### Picking a crystal from crystals that contain molybdenum by its mean nearest-neighbour distance

We search 11 crystals that contain molybdenum for a mean nearest-neighbour distance of 2.78 Å, within 0.01 Å, running EAM in LAMMPS for one candidate at a time. Below, each candidate appears with its mean atomic mass, which is already known.

```
candidate	mean atomic mass (u)
WMo2 (C2/m)	125
WMo3 (C2/m)	118
TaMo (I4_1/amd)	138
CuPtMo6 (Pm-3)	104
WMo3 (Immm)	118
Ta2CoMo (Heusler)	129
TaWMo (Cmmm)	154
Ag4Mo (I4/m)	105
Ta2WMo3 (Amm2)	139
TiMo3 (Cmmm)	84
W5Mo2 (I4/mmm)	159
```

We choose candidates with one rule in mind: in earlier results for crystals that contain molybdenum, those with a higher mean atomic mass mostly had a larger mean nearest-neighbour distance.

First up is WMo3 (C2/m), which gives 2.73 Å. Because the result is too low, TaMo is calculated next. Its mean atomic mass of 138 u is higher, and it yields 2.79 Å. That matches the target within the tolerance. This crystal is the one we were looking for.